**Crystals that contain aluminium: matching a target minimum direct gap**

The task is to find which of 10 crystals that contain aluminium has a minimum direct gap of 3.55 eV, within 0.20 eV. The minimum direct gap is calculated for one candidate at a time, with PBE0@PBE in GPAW. Before these calculations, the structures had been relaxed with PBE+D3(BJ). For all candidates, the mean atomic mass is known in advance. The values follow.

```json
[
  {"candidate": "Al2SeS", "structure": "P-6m2", "mean atomic mass (u)": 41},
  {"candidate": "AlBPN", "structure": "P-6m2", "mean atomic mass (u)": 21},
  {"candidate": "AlB3N4", "structure": "Imm2", "mean atomic mass (u)": 14},
  {"candidate": "AlB3P4", "structure": "Imm2", "mean atomic mass (u)": 23},
  {"candidate": "AlB7N8", "structure": "Cmm2", "mean atomic mass (u)": 13},
  {"candidate": "AlB5N6", "structure": "R32", "mean atomic mass (u)": 14},
  {"candidate": "AlB3P2N2", "structure": "Imm2", "mean atomic mass (u)": 19},
  {"candidate": "AlBN2", "structure": "P-3m1", "mean atomic mass (u)": 16},
  {"candidate": "AlGa2B3P6", "structure": "Amm2", "mean atomic mass (u)": 32},
  {"candidate": "AlB3As4", "structure": "Imm2", "mean atomic mass (u)": 45}
]
```

Earlier results cover crystals that contain aluminium. In them, a smaller minimum direct gap usually accompanies a higher mean atomic mass. That trend guides which candidate comes next. A first calculation for AlB3N4 gives 4.96 eV. The result is above the target. So a crystal with a higher mean atomic mass comes next: AlB3P4, at 23 u. It yields 1.77 eV. A straight line through the last two results puts the target at a mean atomic mass of about 18 u. Of the remaining candidates, AlB3P2N2 comes nearest, at 19 u. It gives 3.48 eV. It matches the target of 3.55 eV. The search stops after three runs.